We look for a minimum direct gap of 2.92 eV, within 0.08 eV, among 11 crystals that contain nitrogen. Each candidate gets its own PBEsol calculation in the unnamed plane-wave code. The following table gives the mean atomic mass, known in advance, for all candidates:

| candidate | mean atomic mass (u) |
|---|---|
| Sc2AlInN4 (R-3m) | 36 |
| ScAlGa6N8 (C2/m) | 38 |
| PNO (I2_12_12_1) | 20 |
| ScAl2GaN4 (Pm) | 28 |
| LiGe2N3 (Cmc2_1) | 32 |
| Sc2GaIn2N5 (R-3m) | 46 |
| Y3InN4 (C2/m) | 55 |
| ZnGa2GeN4 (I-42m) | 42 |
| Cd2SiGeN4 (I-4) | 48 |
| YAl2InN4 (P-42m) | 39 |
| AlGa7N8 (Cm) | 39 |

The choice is guided by earlier results. For crystals that contain nitrogen, a higher mean atomic mass mostly means a smaller minimum direct gap.

The first candidate is Sc2GaIn2N5. Its minimum direct gap comes out at 1.75 eV. Since the result is too low, the next choice is ScAlGa6N8, with a lower mean atomic mass of 38 u. The calculation gives 0.94 eV. Contrary to the rule of thumb, ScAlGa6N8 moved the result away from the target. The mean atomic mass does not account for everything. More candidates follow. Since the result is too low, the next choice is PNO, with a lower mean atomic mass of 20 u. The calculation gives 5.57 eV. Above target. We move to a higher mean atomic mass and calculate Sc2AlInN4, at 36 u. This gives 2.05 eV. By a linear estimate, the target corresponds to a mean atomic mass of about 32 u. Among those left, LiGe2N3 (32 u) is closest. The calculation gives 2.89 eV. This crystal is the one we were looking for. The search ends after five runs.